## Finding the biaxial strain in the (001) plane that gives ZrHfTiN3 (C2/m) a set volume per atom

We calculate the volume per atom of ZrHfTiN3 (C2/m) with r2SCAN in VASP 6.6.1 at several values of the biaxial strain in the (001) plane until it equals 11.22 Å³ within 0.01 Å³. The search is restricted to the settings -0.5, 0, +0.5 and +1 %.

Start at 0 %, which gives 11.09 Å³. Because stretching a crystal usually gives it more volume, a value that is too low calls for +0.5 %. Result: 11.15 Å³. A linear estimate puts the target at about +1.08 %, so +1 % is next and gives 11.22 Å³. This lies within the tolerance. Done after three runs.